**Finding the biaxial strain in the (100) plane that gives HfSiCO6 (P1) a chosen volume per atom**

This search looks for the biaxial strain in the (100) plane at which the volume per atom of HfSiCO6 (P1) equals 12.15 Å³, to within 0.02 Å³. All runs are done with PBEsol in VASP. Only 0, +1, +2 and +3 % are possible as settings for the runs.

A first run at 0 % gives 11.84 Å³.

The current result is too low, and stretching a crystal usually gives it more volume. The search therefore continues with +2 %, which gives 12.15 Å³.

This is within the tolerance. The search is complete.